**Finding the biaxial strain in the (001) plane that sets the in-plane stress of Zr2VRu3Si3 (Amm2)**

This search finds the biaxial strain in the (001) plane for which the in-plane stress of Zr2VRu3Si3 (Amm2) equals 4.4 GPa within 0.8 GPa. Calculations: PBE, Quantum ESPRESSO. The available settings are -2.4, -1.2, +1.2 and +2.4 %. No other settings can be run.

Starting at -1.2 % yields -4.3 GPa. Because more stretching needs more tensile stress, a result that is too low calls for a move toward +2.4 %. That run gives 7.4 GPa. From the last two runs, a straight line hits the target at roughly +1.5 %. At +1.2 %, the closest setting, the result is 3.9 GPa. The result meets the tolerance. We stop here.